**Crystals that contain magnesium with a given volume per atom**

Which of 10 crystals that contain magnesium has a volume per atom of 23.87 Å³, within 0.50 Å³? The volume per atom is calculated for one candidate at a time with r2SCAN in the unnamed plane-wave code. Each candidate's mean atomic mass, known in advance, is given below.

```
candidate            mean atomic mass (u)
MgAl (R-3m)                         25.64
MgSiO3 (R3c)                        20.08
MgNi5Te6 (P-31m)                    90.28
MgZnCd2O4 (Pmmm)                    47.31
NaMg2AlTe4 (I-42m)                  76.12
La2MgInAg4 (P4/mmm)                106.05
MgZn3Se4 (Cc)                       67.04
MgSiO3 (C2/m)                       20.08
Mg5Sn2O7 (C2/m)                     33.64
Mg4SiGeSn2N8 (P1)                   34.21
```

For crystals that contain magnesium, earlier results indicate that the volume per atom mostly rises with the mean atomic mass: a higher mean atomic mass usually means a larger volume per atom. This informs the selection. For MgZnCd2O4, the first candidate, the volume per atom comes out as 11.56 Å³. Too low, so the search turns to a higher mean atomic mass, choosing MgNi5Te6 (90.28 u), which gives 19.52 Å³. To raise the result, La2MgInAg4, with a higher mean atomic mass of 106.05 u, is calculated next: 23.52 Å³. This meets the target of 23.87 Å³ within the tolerance, so the crystal is the one looked for.